Using UPET and PET-MAD-S 1.6, we sought the share of F replaced by H at which the density of SrF2 (fluorite) comes to 4.257 g/cm³, with a tolerance of 0.060 g/cm³. The calculations are limited to 0, 37.5, 50, 87.5 and 100 %.

The run at 87.5 % comes first and gives 3.172 g/cm³.
That is too low, and one run does not show which way to go, so a second run follows at 100 %. It gives 3.008 g/cm³.
From a straight line through the last two runs, the estimate is 5 %. The run at 0 %, nearest to it, gives 4.288 g/cm³.
That is within tolerance, so no further run is needed. The search took three runs.